The question is at which share of Mo replaced by W the mean nearest-neighbour distance of ZrMo2N3 (Cmc2_1) reaches 2.1838 Å, within 0.0008 Å. Calculations with r2SCAN in VASP answer it. Calculations are available only at 0, 25, 50, 75 and 100 %.

The initial run at 50 % yields 2.1823 Å.

With the value too low and only one run so far, a second run at 100 % is needed. It yields 2.1890 Å.

The target lies between the results at 50 % and 100 %, so the next run is at 75 %, between them. It gives 2.1863 Å.

Between the neighbouring settings 50 % and 75 % the value passes through the target of 2.1838 Å, but neither result is within the tolerance. Of the two, 50 % comes closest, with 2.1823 Å. Interpolating linearly, the target would be reached near 59 %.